Worked problem: a target minimum direct gap among crystals of three elements

Problem: which of 12 crystals of three elements has a minimum direct gap of 5.2 eV, within 0.1 eV? The minimum direct gap is calculated with r2SCANh in VASP, one candidate at a time. The crystal structures were relaxed beforehand with another method, PBE.

The table gives the known mean atomic mass of the candidates:

| candidate | mean atomic mass (u) |
|---|---|
| GeSnO3 (Amm2) | 47.9 |
| HfSiO4 (P-42_1m) | 45.1 |
| SiGeO4 (P6_3) | 27.5 |
| Sc2PbS4 (Pnma) | 60.8 |
| GaCuO2 (P6_3/mmc) | 41.3 |
| CuScO2 (P6_3/mmc) | 35.1 |
| SrTiO3 (cubic perovskite) | 36.7 |
| Sr4Sb2O (I4/mmm) | 87.1 |
| Sr4Bi2O (I4/mmm) | 112.1 |
| AlCuO2 (P6_3/mmc) | 30.6 |
| AlGa2Sb3 (P6_3mc) | 88.6 |
| HgSO4 (F-43m) | 49.4 |

To choose the next candidate, use the trend seen earlier for crystals of three elements: those with a higher mean atomic mass mostly have a smaller minimum direct gap. Candidate one, CuScO2, has a minimum direct gap of 3.4 eV. Since the value is too low, the search moves to a lower mean atomic mass. The choice is SiGeO4 (27.5 u), which gives 5.9 eV. A straight line through the last two results puts the target at a mean atomic mass of about 29.6 u. Of the crystals left, AlCuO2 comes nearest (30.6 u) and gives 3.8 eV. Answer: none of the remaining candidates. To reach the target of 5.2 eV, the wanted crystal would need a mean atomic mass from 27.5 u to 30.6 u, judging by the results so far and the rule used in the search. No untried candidate lies in that range. The nearest result came from SiGeO4, at 5.9 eV.